## Finding the thickness of a film with (10-10) faces that gives CdS (wurtzite) a chosen band gap

For CdS (wurtzite), we look for the thickness of a film with (10-10) faces that gives a band gap of 1.554 eV within 0.030 eV. The band gap is calculated with revPBE+D3(BJ), using CP2K 2026.2. Before these calculations, the structures had been relaxed with PBEsol, which is a different method. The available settings are 3.6, 7.1, 10.7 and 14.3 Å. Values between them cannot be run.

The first setting tried is 7.1 Å, which gives 1.798 eV. The value is above the target. With only one run we cannot tell which way to move, so we try 3.6 Å. The result is 2.203 eV. That step was in the wrong direction. A run at 10.7 Å, on the other side, gives 1.637 eV. The result moved toward the target but did not reach it. So we go further, to 14.3 Å, and get 1.543 eV. This lies within the tolerance around the target, and the search is complete after four runs.